Tuning the distance to the site's neighbours of ScNbSi (Fmmm) by share of Si replaced by Al

The aim is to find the share of Si replaced by Al at which ScNbSi (Fmmm) has a distance to the site's neighbours of 2.6841 Å, to within 0.0030 Å. Calculations were carried out with PBEsol in GPAW. The setting may take the values 0, 8.33, 12.5 and 25 % and no others.

Starting at 8.33 %, the calculation returns 2.7216 Å. This is above the target. Since a single run does not show which direction to take, a second run is made at 25 %, giving 2.7382 Å.

As the previous step moved away from the target, the search turns to 0 %, on the opposite side. The result is 2.6842 Å. This result is close enough to the target, within the stated tolerance, and the search ends at this point.